The question is which share of Br replaced by Cl brings the volume per atom of CsPbBr3 (cubic perovskite) to 39.6 Å³ within 0.3 Å³. I calculate this with PBE in GPAW. Only the settings 0, 33.3, 66.7 and 100 % can be calculated here.

I start at 0 %, which gives 43.3 Å³. At the extreme setting used first, the computed value is too high. The remaining settings lie on a single side, and 33.3 % is taken next. It gives 41.4 Å³.

A straight line through the last two runs reaches the target at about 65 %. The nearest available setting is 66.7 %, which gives 39.5 Å³. That is close enough to the target of 39.6 Å³, and the search ends here.